**A wanted minimum direct gap among crystals that contain antimony**

Among 9 crystals that contain antimony, I want one whose minimum direct gap is 4.95 eV, within 0.10 eV. I run HSE06@PBE in GPAW, one candidate after another. I relaxed all crystal structures with PBEsol before these calculations. The mean atomic mass of each candidate is already known:

| candidate | structure | mean atomic mass (u) |
|---|---|---|
| Ca3SbPO8 | R3m | 31 |
| BiSbS3 | C2 | 85 |
| BaSrSb4O12 | P2/m | 50 |
| Y3SbO6 | R3 | 48 |
| Ga3SbAs2 | Cc | 80 |
| NaSbS2 | R-3m | 52 |
| Ga3SbAsP | Cm | 73 |
| K2NbSbO6 | Pmm2 | 39 |
| Ga6Sb2As3P | P1 | 76 |

Previous results for crystals that contain antimony link mean atomic mass and minimum direct gap. Those with a higher mean atomic mass mostly have a smaller minimum direct gap, and I choose on that basis. I start with Ga3SbAsP. Its minimum direct gap comes out at 1.12 eV. That is below the target. Next is K2NbSbO6, with a lower mean atomic mass of 39 u. Result: 3.17 eV. Too low a result was obtained, and the next candidate, Ca3SbPO8, was picked for its lower mean atomic mass of 31 u. Its result is 4.92 eV. So this is the one, and I stop here.